AlGaInP3 (Cm): choice of pressure for a target density

r2SCAN calculations in GPAW are used to find the pressure that gives AlGaInP3 (Cm) a density of 3.98 g/cm³. A result within 0.01 g/cm³ counts as a match. The settings that can be computed are 0, 1, 2 and 4 GPa.

At 2 GPa, the first result is 3.90 g/cm³. The value so far is too low. It is known that pressure raises the density. The next setting is therefore 4 GPa. It gives 3.98 g/cm³. The result meets the target within the tolerance. No further runs are needed.